This brief looks for the share of In replaced by Ga at which InAs (zinc blende) has a maximum zone-centre vibration frequency of 226.18 cm⁻¹, to within 3.00 cm⁻¹. The calculations use PBEsol and are run with VASP. For reference, the available settings are 0, 25, 50, 75 and 100 %, and no others.

The first run, at 100 %, gives 262.81 cm⁻¹. A value above the target at the outermost setting leaves settings on one side only. The next, 50 %, yields 238.67 cm⁻¹. A linear estimate based on the two most recent runs points to about 24 %. Running at the nearest setting, 25 %, gives 226.98 cm⁻¹. That is close enough to the target of 226.18 cm⁻¹, and the search stops here.